**PdTe2 (CdI2 type): setting the Fermi velocity by pressure**

Target: a Fermi velocity of 7.52 ×10⁵ m/s for PdTe2 (CdI2 type), within 0.04 ×10⁵ m/s. The setting varied is pressure, and each run uses PBEsol in SIESTA. No settings other than 0, 2, 4, 6 and 8 GPa are available for calculation.

The first run, at 6 GPa, gives 7.36 ×10⁵ m/s.

As the value is too low and the direction is not yet known, the next run is at 4 GPa. It yields 7.19 ×10⁵ m/s.

Drawing a straight line through the last two results gives about 7.9 GPa, so the next run is at 8 GPa, the nearest setting. It gives 7.52 ×10⁵ m/s.

The result is close enough to the target, and no further runs are needed.